We look for the biaxial strain in the (001) plane that brings the in-plane stress of Al3Ga2As5 (I-4m2) to 0.92 GPa within 0.20 GPa, using PBE in VASP. Only -1.6, -0.8, +0.8 and +1.6 % are available as settings for the runs.

At −0.8 %, the first calculation yields −0.88 GPa.

We know that more stretching needs more tensile stress. With the current value too low, this points to +1.6 %, which yields 1.61 GPa.

The last two runs, joined by a straight line, reach the target near +0.93 %. The run at +0.8 %, the nearest setting, returns 0.83 GPa.

The result meets the target 0.92 GPa within the tolerance, and we stop here after three runs.